Finding a crystal with a set volume per atom among crystals that contain germanium

The goal is a volume per atom of 19.285 Å³, to within 0.500 Å³, among 14 crystals that contain germanium. Candidates are calculated one after another with PBE in Quantum ESPRESSO. Already available for every candidate is its mean atomic mass:

| candidate | structure | mean atomic mass (u) |
|---|---|---|
| Hf3SiGe2O12 | P2 | 50.0 |
| MgGe2PbN4 | Cm | 54.1 |
| HfGe5N8 | Pm | 46.7 |
| La2SiGeO7 | Cm | 44.6 |
| Si3Ge | R-3 | 39.2 |
| SiGe2Sn | P-4m2 | 73.0 |
| CoNiCuGe2 | Pm | 65.3 |
| HfSi4GeN8 | Pm | 34.0 |
| Si5GeC6 | P3m1 | 23.8 |
| HfTiSiGe | Pmmm | 81.8 |
| SiGe | rock salt | 50.4 |
| SiGe | wurtzite | 50.4 |
| Ni4GeS8 | F-43m | 43.4 |
| Ge5Pb | C2/m | 95.1 |

Guide for the choice: in earlier results for crystals that contain germanium, the volume per atom was mostly larger where the mean atomic mass was higher.

1. Starting with SiGe (wurtzite), the volume per atom comes out at 21.926 Å³.
2. Above the target. Next is Si3Ge, whose mean atomic mass is lower at 39.2 u, with a result of 19.004 Å³.

The crystal fits the target 19.285 Å³. The search is finished.